The aim is to find, among 10 crystals of space group R3m, one with a band gap of 0.5 eV, within 0.1 eV. We calculate the band gap for one candidate at a time with LDA in CP2K. For the structures, we relied on a prior relaxation with PBE.

The candidates and their known values of mean atomic mass are listed below.

\begin{tabular}{lr}
\hline
candidate & mean atomic mass (u) \\
\hline
Al4GaAs5 & 55 \\
ZnCdIN & 80 \\
GaIn4Sb3As2 & 104 \\
Zn2Hg3Te3Se2 & 127 \\
Cd2SeS & 84 \\
Ga3InAs4 & 78 \\
GaAlAs2 & 62 \\
Al2AsP & 40 \\
MgZn4O5 & 37 \\
InGaZnO4 & 45 \\
\hline
\end{tabular}

Since earlier results for crystals of space group R3m show a higher mean atomic mass mostly going with a smaller band gap, the search follows that pattern when choosing candidates.

First up is GaIn4Sb3As2. Its band gap comes out at 0.0 eV. Too low. We move to a lower mean atomic mass and try ZnCdIN (80 u), which gives 0.0 eV. The result is below the target, so the next candidate should have a lower mean atomic mass. Al4GaAs5, with 55 u, comes out at 1.0 eV. Drawing a straight line through the last two points, the target should sit near a mean atomic mass of 68 u. GaAlAs2 is nearest among those left, with 62 u, and comes out at 0.5 eV. That fits, so the search stops with this crystal.